Which of 10 crystals that contain hydrogen has a band gap of 3.8 eV, within 0.1 eV? The band gap is calculated with LDA in Quantum ESPRESSO, one candidate at a time. These calculations start from structures relaxed with r2SCAN. The mean atomic mass of each candidate is known in advance, as the table shows:

| candidate | structure | mean atomic mass (u) |
|---|---|---|
| PbHBrO | Pnma | 76.03 |
| Na2PtH6 | Fm-3m | 27.46 |
| Y2H2C | I-4m2 | 38.37 |
| GaHO2 | Pmn2_1 | 25.68 |
| La2H2C | I-4m2 | 58.37 |
| CaH2CClO3 | C2/m | 17.19 |
| Ba2H3NO6 | P-62m | 32.31 |
| ZnH2SO5 | P-1 | 19.94 |
| CaMgHN | C2 | 19.85 |
| Li2HCl | R-3m | 12.58 |

For crystals that contain hydrogen, the mean atomic mass and the band gap tend to move in opposite directions. Earlier results show that a higher mean atomic mass mostly means a smaller band gap. The search follows that hint. First up is Ba2H3NO6, with a result of 2.7 eV. That is too low, so the next candidate should have a lower mean atomic mass. The choice is CaH2CClO3, whose mean atomic mass is 17.19 u. It gives 3.5 eV. This is below the target. A candidate with a lower mean atomic mass should help, and Li2HCl has one, at 12.58 u. Its result is 3.8 eV. This crystal is the one the search was looking for.